So for Zn2Cd2SeS3 (P3m1), we're looking for the share of Se replaced by Te where the lattice parameter c comes out at 13.4384 Å, within 0.0100 Å. The runs are r2SCAN, done in VASP 6.6.1. We can't pick any setting we like. We can run at 0, 33.3, 66.7 and 100 %, and only there.

Start with 0 %. It comes out at 13.2801 Å. Too low at the extreme setting. So we can drop that end and look only the other way. 33.3 % is next. The result is 13.3401 Å. The straight line through the last two results reaches the target near 88 %. So next is 100 %, the closest we have. That gives 13.4643 Å. Now we've bracketed it. The answer is somewhere between 33.3 % and 100 %. Next run: 66.7 %. Result: 13.4007 Å. 66.7 % and 100 % are neighbours. The target of 13.4384 Å lies between their results. Neither result is within the tolerance, though. The closest is 100 %, with 13.4643 Å. A straight line between the two reaches 13.4384 Å at about 86 %.